**Search among crystals that contain tin for a target density**

The search covers 13 crystals that contain tin. Density is calculated successively with PBE in VASP 6.6.1 until a value within 0.20 g/cm³ of 6.72 g/cm³ is found. Mean atomic mass of the candidates, known in advance:

| candidate | structure | mean atomic mass (u) |
|---|---|---|
| Sn3Te2O | P4/nmm | 104.6 |
| SnTe5 | F-43m | 126.1 |
| SnO3 | ReO3 type | 41.7 |
| Sn3TeS2 | P6/mmm | 91.3 |
| Sn2C | I4/mmm | 83.1 |
| LiSnF3 | P4/mmm | 36.5 |
| Tl2Sn2H5 | P4/mmm | 72.4 |
| Ge2Sn | P6_3mc | 88.0 |
| Mg3SnO4 | Pm | 32.0 |
| Mg3SnN2 | I4/mmm | 36.6 |
| Ga2SnO4 | P3m1 | 46.0 |
| Sn2H3Br | P-4m2 | 53.4 |
| ZnSn2N2 | Ibam | 66.2 |

Among crystals that contain tin, a higher mean atomic mass has mostly gone with a higher density in earlier results, and the search uses this. The first candidate is Mg3SnN2. Its density is 2.48 g/cm³. The value is too low. SnTe5, whose mean atomic mass is higher at 126.1 u, is calculated next and gives 6.85 g/cm³. Search complete: this crystal meets 6.72 g/cm³.